Which of 13 films with (110) faces reaches an electron affinity of 0.804 eV, within 0.100 eV, is settled by calculation. With PBEsol in VASP 6.6.1, the candidates are treated one at a time.

The following table gives, for each candidate, the band gap obtained in earlier calculations.

<table>
<tr><th>candidate</th><th>crystal structure</th><th>film</th><th>band gap (eV)</th></tr>
<tr><td>Mg3ZnO4(110)</td><td>–</td><td>12 Å, Zn at the surface</td><td>1.3</td></tr>
<tr><td>LiAgTe(110)</td><td>half-Heusler</td><td>11.5 Å</td><td>1.1</td></tr>
<tr><td>CsKSe(110)</td><td>half-Heusler</td><td>11.3 Å</td><td>1.7</td></tr>
<tr><td>SrF2(110)</td><td>fluorite</td><td>10.2 Å</td><td>5.6</td></tr>
<tr><td>Ga2SbAs(110)</td><td>–</td><td>9 Å, As at the surface</td><td>0.6</td></tr>
<tr><td>K2PtCl6(110)</td><td>Fm-3m</td><td>13.7 Å</td><td>1.7</td></tr>
<tr><td>C(110)</td><td>diamond</td><td>6.3 Å, H-capped</td><td>2.3</td></tr>
<tr><td>RbCl(110)</td><td>CsCl type</td><td>11.0 Å</td><td>4.3</td></tr>
<tr><td>ReMoTe2S2(110)</td><td>Imm2</td><td>10.1 Å</td><td>0.2</td></tr>
<tr><td>GaCuSe2(110)</td><td>I-42d</td><td>17.7 Å</td><td>0.7</td></tr>
<tr><td>Sr2SnO4(110)</td><td>Cmce</td><td>7.8 Å</td><td>2.4</td></tr>
<tr><td>Na3BrCl2(110)</td><td>I4/mmm</td><td>8.6 Å</td><td>4.7</td></tr>
<tr><td>YSc4N5(110)</td><td>I4/m</td><td>10.2 Å</td><td>0.5</td></tr>
</table>

Earlier results for films with (110) faces show that those with a larger band gap mostly have a smaller electron affinity. This guides the choice of the next candidate.

For Na3BrCl2(110), the first candidate, the calculation gives an electron affinity of 1.856 eV.

This is too high, so the next candidate should have a larger band gap: SrF2(110), with a band gap of 5.6 eV. It gives 0.873 eV.

With this, the crystal that matches the target of 0.804 eV has been found.